# Searching crystals of space group R3m that contain oxygen for a wanted electronic permittivity

Here it is shown how one of 10 crystals of space group R3m that contain oxygen can be found with an electronic permittivity within 0.10 of 5.99. Each calculation is made with PBEsol in VASP 6.6.1 and covers a single candidate. Before the search is started, the known values of minimum direct gap for the candidates are listed, taken from earlier calculations.

| candidate | minimum direct gap (eV) |
|---|---|
| KPCO | 3.55 |
| LiCNO | 4.81 |
| HfPbO3 | 2.94 |
| Tl3SbO3 | 1.59 |
| MgTiO3 | 3.17 |
| AgCNO | 1.70 |
| KClO3 | 5.02 |
| KIO3 | 2.10 |
| ScInO3 | 2.22 |
| KNbO3 | 2.99 |

From earlier results it is known that, for crystals of space group R3m that contain oxygen, the electronic permittivity is mostly lower when the minimum direct gap is larger. This rule, which is limited to crystals of space group R3m that contain oxygen, is followed here.

First, Tl3SbO3 is calculated, and a value of 8.51 is found. A larger minimum direct gap should bring the value down, so MgTiO3 is chosen, with 3.17 eV. Its result is 5.10. If a straight line is drawn through the last two results, the target is expected at a minimum direct gap of about 2.76 eV. The closest candidate left is HfPbO3 (2.94 eV), for which 5.93 is obtained. A value of 5.93 is found for HfPbO3, which is close enough to 5.99. The search ends here, after three runs.